Which pressure gives MgB2 (P6/mmm) a volume per atom of 9.60 Å³ within 0.03 Å³? Runs with PBE in VASP answer this. Only the settings 0, 3, 6 and 9 GPa are available for runs.

Run 1 at 3 GPa: 9.41 Å³.

As pressure lowers the volume per atom, a value that is too low points to 0 GPa. That run gives 9.60 Å³.

The search is complete after two runs, as this result lies within tolerance.